Searching among single layers for a crystal with a chosen ionisation energy

Target for this search: an ionisation energy of 5.96 eV, within 0.02 eV, among 10 single layers. Candidates are calculated in turn with WC in SIESTA. Before these calculations, all structures were relaxed with PBE.

From earlier calculations, band gap is already known for each candidate:

| candidate | band gap (eV) |
|---|---|
| Bi2TeSe2 | 1.050 |
| Bi3SbTe2Se4 | 0.900 |
| GaSe | 1.798 |
| Ga2SeS | 2.011 |
| AlGaIn2Te2Se2 | 0.489 |
| BiSbTeSe2 | 0.816 |
| Sb2TeSe2 | 0.743 |
| BiSb3Te2Se4 | 0.804 |
| SnSeS | 0.937 |
| GaS | 2.352 |

In earlier results for single layers, band gap and ionisation energy mostly rise together: a larger band gap goes with a higher ionisation energy. This guides the choice. The first candidate is GaS, with an ionisation energy of 6.16 eV. Since the result is above the target, Ga2SeS is chosen next for its smaller band gap of 2.011 eV. Its result is 5.95 eV. This crystal is the one that was looked for, and the search ends here.